Finding the biaxial strain in the (0001) plane that gives MoS2 (R3m) a chosen maximum zone-centre phonon frequency without LO shift

Calculations in VASP 6.6.1 with PBE+D3(BJ) are used here. They should find the biaxial strain in the (0001) plane at which MoS2 (R3m) reaches a maximum zone-centre phonon frequency without LO shift of 467.59 cm⁻¹, within 0.60 cm⁻¹. For this search, the available settings are -3, -2, -1 and 0 %. Values in between cannot be calculated.

The first run, at 0 %, gives 463.11 cm⁻¹. The first run used the setting at one end of the range. Its result was too low. Only settings on one side remain, so −1 % comes next. It gives 467.45 cm⁻¹. That is close enough to 467.59 cm⁻¹. The search stops after two runs.